For Ca2PI (R-3m), we search for the pressure that brings the volume per atom to 26.16 Å³. A result within 0.20 Å³ counts as a match. The method is PBEsol, and the program is Quantum ESPRESSO. The runs are limited to 0, 2, 4 and 8 GPa.

The first result, at 0 GPa, is 28.53 Å³. The result was too high, so the setting had to change. From physics, pressure lowers the volume per atom. This points to 2 GPa, which gave 27.16 Å³.

We draw a straight line through the last two results. It meets the target at about 3.5 GPa. So we run at 4 GPa, the closest available setting, and get 26.07 Å³. This is within the tolerance of the target, so the search ends.